Which of these 9 crystals that contain selenium has a band gap of 1.17 eV, within 0.07 eV? We'll check them one by one, using PBE in GPAW 26.7.0. One thing to know: the crystal structures came from an earlier relaxation with LDA.

Here's the mean atomic mass of each candidate. That part is known already.

```
candidate      structure  mean atomic mass (u)
SnPbTeSe          P4/mmm                133.12
Zn2InAgSe4            Pm                 83.67
Cs2Cd2Sb2SeS5         Cm                 81.12
Cd2Hg2SeS3          Pmm2                100.14
Zn4Se3S            P-43m                 66.31
AlCoTeSe            P3m1                 73.12
MgZnCd4Se3S3          Pm                 72.70
Bi2SbSe3           P-3m1                129.44
Zn8SeS7             P3m1                 51.65
```

For crystals that contain selenium, a higher mean atomic mass mostly goes with a smaller band gap. That is what earlier results show. So it guides our choice.

The first run is Zn8SeS7, and it gives 1.84 eV.

The value is too high, so we move to a higher mean atomic mass. We take AlCoTeSe (73.12 u) and get 0.00 eV.

Put a straight line through the last two results. It puts the target at a mean atomic mass of about 59.47 u. Of those left, Zn4Se3S comes closest, at 66.31 u. It gives 1.68 eV.

The straight line through the last two results hits the target near 68.38 u in mean atomic mass. Of the crystals left, MgZnCd4Se3S3 is nearest, with 72.70 u. It comes out at 1.20 eV.

That is close enough to 1.17 eV. We are done after four runs.